We determine, with PET-MAD-S 1.6+D3(BJ) calculations in UPET, the biaxial strain in the (0001) plane that brings the density of WMoSe2S2 (P-6m2) to 7.33 g/cm³ within 0.01 g/cm³. Calculations are available only at -0.75, 0, +0.75 and +1.5 %.

We start at +1.5 %, which gives 7.08 g/cm³. The value so far is too low. Since stretching a crystal usually lowers its density, the next setting is 0 %, which gives 7.25 g/cm³. The last two runs, joined by a straight line, point to about -0.71 %. At -0.75 %, the nearest available setting, the result is 7.33 g/cm³. With this result inside the tolerance, the search is complete after three runs.